For AlBN2 (P-4m2) we ask which biaxial strain in the (001) plane gives a band gap of 4.307 eV within 0.020 eV. The answer comes from a series of G0W0@PBE calculations carried out in VASP. Keep in mind that the structures were not relaxed with the same method: the relaxation was done with PBEsol. Our choice is restricted to 0, +1.5, +3 and +4.5 %, because these are the only settings at which a run can be done.

At +1.5 %, the starting point, the result is 4.404 eV. That is too high, and from a single run we cannot tell which way to go. A second run at 0 % gives 4.518 eV.

From the last two runs, a straight line suggests +2.8 %. We take the nearest available setting, +3 %, and obtain 4.311 eV. This matches the target of 4.307 eV within the tolerance, so the search stops after three runs.